The task is to pick, from 12 crystals that contain niobium, the one whose formation energy is -0.93 eV/atom within 0.03 eV/atom. We work through the candidates one by one, using r2SCAN+D3(BJ) in VASP.

From earlier calculations, we already know the volume per atom of each candidate. They are listed here.

| candidate | structure | volume per atom (Å³) |
|---|---|---|
| NbPt2Te3Se3 | P3m1 | 24.00 |
| Nb2W2Te3Se5 | Pm | 23.19 |
| Nb2PdSe3S3 | Cm | 20.53 |
| Nb3MoSeS7 | P3m1 | 19.36 |
| NbW3Te8 | Pm | 25.70 |
| NbMoSe2S2 | P-6m2 | 19.87 |
| NbSn2SeS5 | P3m1 | 22.22 |
| NbWMo2Se8 | Pmm2 | 20.78 |
| NbW3S8 | Cm | 18.08 |
| NbSnS4 | P-3m1 | 21.05 |
| YNbTe2Se2 | P-6m2 | 27.37 |
| NbW3Te6Se2 | Pm | 24.94 |

Among crystals that contain niobium, earlier results show that the formation energy is mostly higher when the volume per atom is larger. This guides our choice of candidate.

Starting with NbW3Te8, we get a formation energy of -0.21 eV/atom.

To bring the value down toward the target, we try NbMoSe2S2, with a smaller volume per atom of 19.87 Å³. The result is -1.01 eV/atom.

A linear estimate from the last two results suggests a volume per atom of about 20.45 Å³. Among the crystals still left, Nb2PdSe3S3 is nearest, at 20.53 Å³. Its result is -0.93 eV/atom.

We are now close enough to the target of -0.93 eV/atom, and this crystal is the one we wanted.